The goal is a minimum direct gap of 3.727 eV for LaYCl6 (P-6), within 0.005 eV. We look for the biaxial strain in the (0001) plane that gives it. The runs use PBE in SIESTA. The catch is that runs exist for 0, +1, +2 and +3 % and for nothing in between.

The search begins at 0 %, which gives 3.820 eV. With the extreme setting yielding an excessive value in the first run, the remaining candidates all lie on a single side. The subsequent calculation at +2 % returns 3.751 eV.

From a straight line through the last two runs, the target sits at roughly +2.7 %. Running at +3 %, the closest option, gives 3.724 eV. This is close enough. The run at +3 % gives 3.724 eV. The search needed three runs.